The task: find one of 13 crystals that contain bismuth whose formation energy is -0.29 eV/atom, within 0.07 eV/atom. We calculate candidates one by one with PBEsol in VASP 6.6.1.

Earlier work gives us the volume per atom for all candidates. The table collects them.

```
candidate           volume per atom (Å³)
ZnBi (Pbca)                       26.275
InNi3Cu3Bi (Pm)                   13.662
Al4Bi3As (P-4m2)                  29.490
MgBi2O6 (Cmmm)                    12.982
Co3Cu3Bi2 (Amm2)                  14.729
InTlBi2 (P4/mmm)                  29.219
In12BiSb4AsP6 (Cm)                29.520
Mn2BiSbSe4I2 (Cm)                 26.090
KHf2BiO6 (P4/mmm)                 13.574
NaLi2Bi (Heusler)                 20.730
GaBiO3 (Cm)                       12.926
Li2HgBi (F-43m)                   22.060
PtBi (NiAs type)                  22.630
```

We draw on earlier results for crystals that contain bismuth. In these, a larger volume per atom mostly means a higher formation energy. That steers the choice.

We start with KHf2BiO6. The result is -2.73 eV/atom. This is too low. So we pick a crystal with a larger volume per atom: Al4Bi3As, with 29.490 Å³. It gives 0.01 eV/atom. We need a lower value, so we move to a smaller volume per atom. ZnBi has 26.275 Å³ and gives 0.14 eV/atom. ZnBi breaks the rule of thumb. Its result moves away from the target. The volume per atom alone does not decide. We continue. We need a lower value, so we move to a smaller volume per atom. PtBi has 22.630 Å³ and gives -0.26 eV/atom. So this crystal is the one we want. The search ends.